The aim is to find, among 9 crystals of space group Cmc2_1, a crystal whose maximum atomic spin moment is 1.790 μB within 0.100 μB. Each candidate is calculated in turn with PBEsol in VASP 6.6.1. The table below gives the mean nearest-neighbour distance of each candidate. All values come from earlier calculations.

```
candidate  mean nearest-neighbour distance (Å)
MnO                                     1.9799
NiO                                     1.9042
Na2FeO3                                 1.9282
MnS                                     2.3155
Li2FeS3                                 2.2153
BaNiF4                                  2.0806
MgCu2O3                                 1.9378
MnTe                                    2.6552
MnSe                                    2.4597
```

Among crystals of space group Cmc2_1, a larger mean nearest-neighbour distance mostly goes with a larger maximum atomic spin moment. This is known from earlier results. We use it to choose the next candidate.

For MnSe, the first candidate, the maximum atomic spin moment is 4.018 μB. The result is above the target. A smaller mean nearest-neighbour distance is chosen next: BaNiF4, with 2.0806 Å, which gives 1.683 μB. The result is below the target. A larger mean nearest-neighbour distance is chosen next: Li2FeS3, with 2.2153 Å, which gives 1.729 μB. This crystal meets the target within the tolerance. The search is complete.